The aim is to identify one of 10 crystals that contain aluminium with an estimated Vickers hardness of 5.2 GPa, accurate to 0.5 GPa, and PET-MAD-S 1.6 calculations in UPET are carried out candidate by candidate.

Previous calculations have established the volume per atom for each candidate, and the table that follows gathers these results.

| candidate | structure | volume per atom (Å³) |
|---|---|---|
| Al3Sb2As | Imm2 | 27.200 |
| AlGa4As3N2 | R3m | 17.637 |
| AlN | wurtzite | 10.407 |
| Al3AsP2 | P3m1 | 21.299 |
| Al7Sb2As4P | R3m | 24.346 |
| Al2GaAsN2 | Cm | 13.829 |
| Al4AsP3 | Pmm2 | 21.094 |
| Al6SbAs3P2 | Cm | 23.136 |
| Al3Ga2As5 | R3m | 22.877 |
| AlN | zinc blende | 10.435 |

Among crystals that contain aluminium, earlier results indicate that a larger volume per atom mostly goes together with a lower estimated Vickers hardness, which served as a guide in selecting the next candidate.

1. The first candidate is AlGa4As3N2, whose estimated Vickers hardness comes out as 7.5 GPa.
2. The value lies above the target, which points to a candidate whose volume per atom is larger. For Al4AsP3, with 21.094 Å³, the result is 6.9 GPa.
3. Too high a result leads next to Al3Ga2As5, whose volume per atom of 22.877 Å³ is larger, and the calculation gives 6.0 GPa.
4. A straight line through the last two results puts the target at a volume per atom of about 24.462 Å³. Of the remaining candidates, Al7Sb2As4P comes nearest with 24.346 Å³, and it gives 5.4 GPa.

As this result meets the target within the tolerance, this crystal is the one being looked for, and the search was complete after four runs.